For WMoN2 (P3m1), the strain along [0001] under uniaxial stress is sought at which the mean nearest-neighbour distance equals 2.0029 Å within a tolerance of 0.0020 Å. The mean nearest-neighbour distance is calculated with PBE using CP2K. Calculations are available only at 0, +0.75, +1.5 and +2.25 %.

A first calculation at 0 % yields 1.9936 Å. Stretching a crystal usually moves its atoms apart, as is known. As the value so far is too low, the search continues with +0.75 %, which produces 2.0040 Å. The result meets the target of 2.0029 Å within the tolerance, so the search stops after two runs. By interpolation between the runs, the exact target of 2.0029 Å would correspond to about +0.671 %.